The question for MgBeSe2 (P3m1) is at which thickness of a film with (11-20) faces its electron affinity reaches 2.159 eV, within 0.006 eV. We answer it with PBE0@PBE calculations in GPAW. The crystal structures used here had been relaxed beforehand with r2SCAN. It is worth keeping in mind that the runs are limited to a fixed set of settings, namely 5.8, 7.8, 9.7 and 11.6 Å.

At 9.7 Å, the starting point, the result is 2.174 eV. That is too high, and a single run does not show which way to move, so a second run follows at 7.8 Å. It gives 2.257 eV. Since the last step took us the wrong way, we go to the other side, to 11.6 Å, and obtain 2.160 eV. This agrees with the target within the tolerance, which concludes the search.

The runs described above are listed in the next table in the order in which they were made.

```
thickness (Å)  electron affinity (eV)
9.7                             2.174
7.8                             2.257
11.6                            2.160
```